To see where the product of resistivity and mean free path of LaC2 (I4/mmm) comes to 12.9 ×10⁻¹⁶ Ω m² within 0.1 ×10⁻¹⁶ Ω m², I varied the biaxial strain in the (001) plane and calculated each case with r2SCAN in the unnamed code. Any run I do has to be at one of -1.2, 0, +1.2 and +2.4 %, as no other settings are possible.

I began with 0 %, which gave 12.7 ×10⁻¹⁶ Ω m². Since the value was too low and one run says nothing about the direction, I checked +2.4 % too and found 13.3 ×10⁻¹⁶ Ω m².

Following a straight line through the last two results, I expected the target near +0.8 %. So I tried +1.2 %, the nearest setting, and got 12.9 ×10⁻¹⁶ Ω m². Close enough to the target, so I stopped here.